Which of the crystals of two elements meets the density requirement

This memo describes a search among 8 crystals of two elements for a crystal whose density is 3.227 g/cm³, within 0.100 g/cm³. Each candidate is calculated in turn with LDA in VASP. The table below lists the mean atomic mass of each candidate, which is already known.

```
candidate   structure  mean atomic mass (u)
TlTe           I4/mcm                   166
Ba4Bi3          I-43d                   168
SiGe             P2_1                    50
ZnS          wurtzite                    49
Al3Rh      Cu3Au type                    46
GeSn             Imm2                    96
SiC              Pmma                    20
LiF          wurtzite                    13
```

Among crystals of two elements, a higher mean atomic mass has mostly gone together with a higher density in earlier results, and the search uses this to choose the next candidate. The first candidate is ZnS, and its density comes out at 4.329 g/cm³. Since the value is too high, the next choice is LiF, with a lower mean atomic mass of 13 u. The result is 2.324 g/cm³. A straight line through the last two results puts the target at a mean atomic mass of about 29 u. Of the candidates left, SiC comes nearest, at 20 u, and it gives 3.191 g/cm³. This is the crystal the search was looking for.